Screening crystals of space group Cmm2 that contain oxygen by longitudinal speed of sound

Among 13 crystals of space group Cmm2 that contain oxygen, we want one whose longitudinal speed of sound is 3.993 km/s, within 0.200 km/s. The longitudinal speed of sound is calculated for each candidate in turn, with MACE-MPA-0 in MACE. We already have the mean atomic mass for all candidates, as shown in the table.

| candidate | mean atomic mass (u) |
|---|---|
| ScHf2NbO8 | 51.90 |
| SiGePb2O8 | 53.59 |
| Ba2CaTi3O9 | 40.16 |
| ZrSiSn2O8 | 40.39 |
| Hf2VRuO8 | 53.08 |
| Hf2VMoO8 | 52.66 |
| Hf2GeSnO8 | 56.36 |
| Ti2GeSnO8 | 34.59 |
| LuHf2NbO8 | 62.74 |
| Hf2VIrO8 | 60.68 |
| Hf2NbVO8 | 52.40 |
| Si2GeSnO8 | 31.29 |
| Cu2Ag2SO | 65.15 |

Within crystals of space group Cmm2 that contain oxygen, the longitudinal speed of sound is mostly lower when the mean atomic mass is higher, based on earlier results. We lean on that here. The first candidate is Hf2GeSnO8, and its longitudinal speed of sound comes out at 6.379 km/s. The result is above target, so a higher mean atomic mass is called for. Cu2Ag2SO has 65.15 u and comes out at 3.432 km/s. Linear estimate from the last two results: a mean atomic mass of about 63.48 u. Among the candidates left, LuHf2NbO8 is closest (62.74 u) and gives 6.175 km/s. No hit this time. With a target of 3.993 km/s and the rule we searched by, the mean atomic mass we need lies between 62.74 u and 65.15 u, and none of the untried candidates falls inside it. This is after three runs. The closest value on record is Cu2Ag2SO's, 3.432 km/s.